**Finding the biaxial strain in the (001) plane at which Zr3Ta3Ga4 (Amm2) reaches a target mean nearest-neighbour distance**

The task is to find the biaxial strain in the (001) plane at which Zr3Ta3Ga4 (Amm2) has a mean nearest-neighbour distance of 2.629 Å, to within 0.001 Å. Calculations with PBE, performed in VASP, provide the answer. Runs are available at -1.6, -0.8, 0, +0.8 and +1.6 % and at no other settings.

The first run, at +1.6 %, gives 2.657 Å. Because the current value is too high and stretching a crystal usually moves its atoms apart, the setting is moved accordingly. The run at 0 % gives 2.645 Å. According to a straight line through the last two points, the target lies at roughly -2.13 %. At -1.6 %, the nearest available setting, the value is 2.629 Å. This agrees with the target of 2.629 Å within the tolerance, which concludes the search after three runs.